### Which of the crystals that contain selenium has the wanted effective hole mass

We are looking for a crystal among 17 crystals that contain selenium whose effective hole mass is 1.34 mₑ, give or take 0.05 mₑ. Each candidate is calculated separately with PBEsol in GPAW. For each candidate, the band gap is known from previous calculations:

```
candidate    structure  band gap (eV)
Ba2Hf7Se16         R-3            1.1
Mg2Sn2SeS3          Pm            0.3
Mg3Pb3Se2S4         Cm            0.8
ZrHfTeSeS2          C2            1.2
Zn5Te2Se3         Imm2            0.8
TaCu3Se4         P-43m            1.5
Zn3Se2S           P3m1            1.3
ScAgSe2            R3m            0.7
PbSeO4            C2/c            3.3
Hf2Se3S             C2            1.6
MgZn7Se2S6        P3m1            1.5
Rb2ScInSe4       I-42m            2.1
Co2SbAsSe2        P2_1            0.4
AlGa3TeSeS2         P1            1.3
ZnSe2             Pa-3            0.7
MgZnCdSe3         P3m1            1.0
ZnHgSiSe2S2         C2            1.0
```

Among crystals that contain selenium, a larger band gap mostly goes with a larger effective hole mass, according to earlier results. That helps us decide which candidate to try.

The search begins with ScAgSe2. Its effective hole mass is 0.30 mₑ.

The value is below the target, so we go to a larger band gap. Rb2ScInSe4, with 2.1 eV, gives 1.54 mₑ.

A straight line through the last two results puts the target at a band gap of about 1.9 eV. Among the remaining candidates, Hf2Se3S comes nearest (1.6 eV), and it gives 1.97 mₑ.

The result for Hf2Se3S breaks the rule of thumb, a reminder that the band gap is not the only factor. The search continues. We are above the target. The next crystal, Mg3Pb3Se2S4, has a smaller band gap (0.8 eV) and gives 0.54 mₑ.

The last two results give a linear estimate of about 1.2 eV for the band gap. Of the crystals still left, ZrHfTeSeS2 is closest at 1.2 eV. Its result is 1.31 mₑ.

This crystal meets the target of 1.34 mₑ within the tolerance, so we stop after five runs.